Tuning the mean nearest-neighbour distance of AlSb (zinc blende) by biaxial strain in the (001) plane

Target: a mean nearest-neighbour distance of 2.6727 Å for AlSb (zinc blende), within 0.0020 Å. Setting varied: biaxial strain in the (001) plane. Method: r2SCAN in GPAW. The data set covers -1.5, 0, +1.5 and +3 % and no other settings.

The search begins at +1.5 %, with a result of 2.6879 Å. The value so far is too high. Since stretching a crystal usually moves its atoms apart, the next run uses 0 %. It gives 2.6737 Å. That is within the tolerance. In total the search took two runs.